In this example we ask which of 11 crystals that contain niobium has a minimum direct gap of 1.2 eV, within 0.1 eV. The minimum direct gap is calculated for one candidate at a time, using WC in Quantum ESPRESSO.

The following table gives the volume per atom for every candidate. These values were obtained in earlier calculations.

| candidate | volume per atom (Å³) |
|---|---|
| NbAlO4 (P-4m2) | 9.739 |
| Rb2TaNbO6 (Fm-3m) | 13.041 |
| KNbO3 (R3m) | 12.866 |
| Na2TaNbO6 (Fm-3m) | 12.280 |
| ScNbO4 (P-4m2) | 10.405 |
| TaNbAg2O6 (R-3) | 11.996 |
| LaNbO4 (P-4m2) | 12.409 |
| NbFeSb (half-Heusler) | 17.105 |
| K2TaNbO6 (Fm-3m) | 12.663 |
| LuNbO4 (P-4m2) | 10.824 |
| Na2TaNbO6 (R-3) | 11.932 |

It helps to know a trend seen in earlier results for crystals that contain niobium: a larger volume per atom usually comes with a smaller minimum direct gap. We rely on this trend when picking candidates.

To begin with, we calculate NbAlO4 and find a minimum direct gap of 2.2 eV.

Since the value is too high, the next candidate should have a larger volume per atom. We take KNbO3 (12.866 Å³) and find 3.0 eV.

Here the rule of thumb fails: the result for KNbO3 is further from the target. The volume per atom is a useful guide, but not a complete one. We are above the target, so we look for a larger volume per atom. The choice falls on NbFeSb, with 17.105 Å³, which gives 1.2 eV.

This crystal meets the target within the tolerance, which concludes the search.